The aim is to find, among 14 crystals of space group P2/m, a crystal with a Young's modulus of 173 GPa, allowing 10 GPa. Calculations with SevenNet-l3i5 in SevenNet are done for one candidate after another.

For each candidate, the table below lists the volume per atom obtained in earlier calculations.

| candidate | volume per atom (Å³) |
|---|---|
| Mn2FeNi | 10.72 |
| YScGaInN4 | 12.45 |
| ZrCrAgSe4 | 23.78 |
| Co3Ni5 | 10.75 |
| TiMo3N4 | 10.09 |
| CoNi4Ru3 | 11.99 |
| Na4MgCdCl8 | 23.82 |
| TiRu3O8 | 10.74 |
| AlAuSb4O12 | 12.52 |
| Zr6HfTiN8 | 11.90 |
| GaInSe2 | 24.47 |
| HfZn4SnO8 | 12.10 |
| MgSnPb4S6 | 25.23 |
| Hf2TiNbO8 | 12.13 |

Earlier results give a useful pointer here: among crystals of space group P2/m, those with a larger volume per atom tend, in most cases, to have a lower Young's modulus.

The search starts with MgSnPb4S6, whose Young's modulus is found to be 65 GPa. Being below the target, this result leads us to Na4MgCdCl8, which has a smaller volume per atom of 23.82 Å³. The calculation returns 27 GPa. For Na4MgCdCl8, the value moved the wrong way despite its volume per atom, which shows that other factors play a part. The search goes on. As the value is too low, the next candidate should have a smaller volume per atom. For YScGaInN4, with 12.45 Å³, the calculation gives 179 GPa. The value for YScGaInN4, 179 GPa, lies close enough to 173 GPa, which concludes the search after three runs.